The task is to find, among 11 crystals that contain titanium, a crystal with a longitudinal speed of sound of 7.66 km/s, within 0.10 km/s. Candidates are calculated one after another with MACE-MPA-0 in MACE 0.3.16. For all candidates, the mean atomic mass is known in advance:

```
candidate,mean atomic mass (u)
TiPtSiGe (Pmn2_1),86
Ca2TiRuO6 (P4/mmm),33
Ti3VO8 (C2/m),27
ZrTi2TaN4 (P4mm),53
HfTiNbN3 (I4mm),60
HfTiMo2O8 (P2),46
TiCrN2 (P4/mmm),32
Ti4Pt4Si3Ge (P-43m),94
Ti3CrN4 (Pm-3m),31
TiAl8CoNi4 (P2/m),40
TiTaCN (P4/mmm),64
```

The choice is guided by earlier results for crystals that contain titanium, which show that those with a higher mean atomic mass mostly have a lower longitudinal speed of sound. Starting with HfTiNbN3, the longitudinal speed of sound is found to be 6.73 km/s. Too low. We move to a lower mean atomic mass and take HfTiMo2O8, whose mean atomic mass is 46 u. The result is 5.83 km/s. This departs from the rule of thumb: HfTiMo2O8 lies further from the target. The mean atomic mass is thus not the only factor, and the search proceeds. Since the value lies below the target, Ti3VO8 follows, with its lower mean atomic mass of 27 u. It yields 8.83 km/s. A straight line through the last two results puts the target at a mean atomic mass of about 34 u. Of the remaining candidates, Ca2TiRuO6 comes nearest (33 u), and it gives 7.70 km/s. Since this is within the tolerance, this crystal is the one that was looked for.